### A minimum optical phonon frequency target and a screen of crystals of space group Pmm2 that contain carbon

Here the task is to pick, out of 10 crystals of space group Pmm2 that contain carbon, one whose minimum optical phonon frequency is 130.2 cm⁻¹, within 6.0 cm⁻¹. Each candidate is run separately with PET-MAD-S 1.6 in UPET.

Here is the volume per atom for each candidate, taken from earlier calculations:

```
candidate   volume per atom (Å³)
Si3Ge2PbC2                18.203
Si3PbC4                   12.062
TaSiSnC                   16.818
CaGeCS                    19.730
MgGeCS                    16.788
Si3GeSnC3                 13.509
NbMoCN                    10.766
CdGeCS                    17.907
Hf2SiC                    16.318
NbV3C2N2                   9.454
```

Earlier results for crystals of space group Pmm2 that contain carbon show that those with a larger volume per atom mostly have a lower minimum optical phonon frequency, which helps guide the choice.

First up is NbMoCN, which gives 186.6 cm⁻¹.

That is too high, so a crystal with a larger volume per atom comes next: Si3GeSnC3, whose volume per atom is 13.509 Å³. It gives 104.9 cm⁻¹.

The last two results, joined by a straight line, reach the target at a volume per atom of about 12.660 Å³. So next is Si3PbC4, with 12.062 Å³, giving 132.4 cm⁻¹.

Close enough: this is the crystal that was wanted.